## Protocol: finding a chosen elastic constant C12 within a set of crystals with the rock-salt structure

Which of 11 crystals with the rock-salt structure has an elastic constant C12 of 13 GPa, within 3 GPa? The elastic constant C12 is calculated for one candidate at a time with MACE-MPA-0 in MACE. Before the search starts, the volume per atom of the candidates is already available from earlier calculations. The values are collected here.

| candidate | volume per atom (Å³) |
|---|---|
| SnTe | 32.723 |
| CuO | 9.440 |
| TiN | 9.527 |
| ZrS | 17.948 |
| ZnS | 16.509 |
| InS | 22.574 |
| TiGe | 16.968 |
| SnS | 25.142 |
| TiAs | 16.933 |
| SnSe | 27.622 |
| MgS | 17.726 |

The choice of candidates is guided by a trend seen in earlier results for crystals with the rock-salt structure: where the volume per atom is larger, the elastic constant C12 is mostly lower.

The first run is for CuO and gives 174 GPa.

The result lies above the target, which points to a larger volume per atom. The next candidate is SnTe, with 32.723 Å³, and it gives 8 GPa.

Because the last result falls short of the target, SnS is taken next for its smaller volume per atom of 25.142 Å³. Its result is 28 GPa.

Because the last result exceeds the target, SnSe is taken next for its larger volume per atom of 27.622 Å³. Its result is 17 GPa.

The search is concluded at this step. Given the rule that guided it and the values obtained, the volume per atom sought lies between 27.622 Å³ and 32.723 Å³. Among the candidates that have not been tried, there is none in this range. For comparison, the closest result was that of SnSe, at 17 GPa, after four runs in total.